# Strain along [001] under uniaxial stress and the uniaxial stress of Tl2TeCl6 (Fm-3m)

Calculations with LDA, performed in Quantum ESPRESSO, are used to determine the strain along [001] under uniaxial stress at which Tl2TeCl6 (Fm-3m) attains a uniaxial stress of 0.474 GPa, within 0.050 GPa. Results may be obtained at -2, -1, +1 and +2 %, but not at intermediate or other settings.

The search begins at −2 %, where the result is −0.445 GPa. At this stage the result was too low. It is known that more stretching needs more tensile stress. Accordingly, the search moved to +1 %, where the calculated value was 0.232 GPa. The straight line through the two most recent points crosses the target at about +2.1 %. A run at +2 %, the nearest available setting, gives 0.490 GPa. This satisfies the tolerance. In total the search comprised three runs.